Here the search is over 11 crystals that contain cobalt for a transverse speed of sound of 2.09 km/s, allowing 0.02 km/s. The calculations are done one at a time with EAM in LAMMPS.

The table below lists the mean nearest-neighbour distance of each candidate, as known from earlier calculations.

```
candidate    structure  mean nearest-neighbour distance (Å)
CoAg3       Cu3Au type                                 2.81
CoNiPdPt          Pmmm                                 2.61
Co2PdPt           C2/m                                 2.61
FeCo3             C2/m                                 2.51
CoCuPt            P3m1                                 2.54
Co3Ni3Pt2        P-4m2                                 2.54
FeCo2Ni4Cu        Pmm2                                 2.50
CoNiPdPt          P2/m                                 2.61
AlCoPt2            R3m                                 2.65
Co2NiPd           R-3m                                 2.52
CoNiCu2           Imm2                                 2.51
```

To choose the next candidate, it helps that for crystals that contain cobalt a larger mean nearest-neighbour distance has mostly gone with a lower transverse speed of sound in earlier results.

I started with Co2NiPd, whose transverse speed of sound comes out as 2.44 km/s. The value is above the target. A crystal with a larger mean nearest-neighbour distance is needed, so I took AlCoPt2 (mean nearest-neighbour distance of 2.65 Å), and it gives 2.09 km/s. That is within tolerance, so this crystal is the answer to the search.